### Finding the biaxial strain in the (001) plane at which Si2GeC (P-4m2) reaches a target mean nearest-neighbour distance

To find the biaxial strain in the (001) plane at which the mean nearest-neighbour distance of Si2GeC (P-4m2) is 2.078 Å, within 0.002 Å, I ran a series of calculations with PBE in VASP. Bear in mind that the calculations can be set up at -2, -1, 0, +1 and +2 % and at no other settings.

The first setting was -1 %, with a result of 2.068 Å. The value so far was too low, and since stretching a crystal usually moves its atoms apart, the next setting had to lie on the side that corrects this. I chose +1 %, which gave 2.089 Å. A linear estimate from the last two runs gives roughly 0.0 %, and since 0 % is the nearest available setting, I ran that and obtained 2.079 Å. Since this lies within the tolerance, the search was complete after three runs.